Search among crystals of space group C222 by mean nearest-neighbour distance

A mean nearest-neighbour distance of 1.79 Å, within 0.02 Å, is the target for a search among 10 crystals of space group C222. Each candidate is calculated in turn with PBEsol in the unnamed plane-wave code.

For every candidate, the mean atomic mass is available in advance, as listed here.

```
candidate    mean atomic mass (u)
HfSi3O8                      32.6
NbW2Si6                      69.9
Ga2InP3                      57.9
TiNbSi3Ge                    49.6
AlGa2In3As6                  80.0
Ti2MoSi4Ge2                  49.9
HfNb2Si6                     59.2
ZrHfMo2O8                    49.1
GaAlSb2                      85.1
Ti2TaSi6                     49.5
```

Among crystals of space group C222, a higher mean atomic mass has mostly gone with a larger mean nearest-neighbour distance in earlier results. The choice of candidate is guided by this.

The first candidate is TiNbSi3Ge, with a calculated mean nearest-neighbour distance of 2.56 Å. As the last value lies above the target, ZrHfMo2O8, with a lower mean atomic mass of 49.1 u, follows. It yields 2.02 Å. With the result too high, HfSi3O8 is calculated next, as its mean atomic mass of 32.6 u is lower. The value obtained is 1.80 Å. The crystal sought is thereby found, and no further candidates are examined.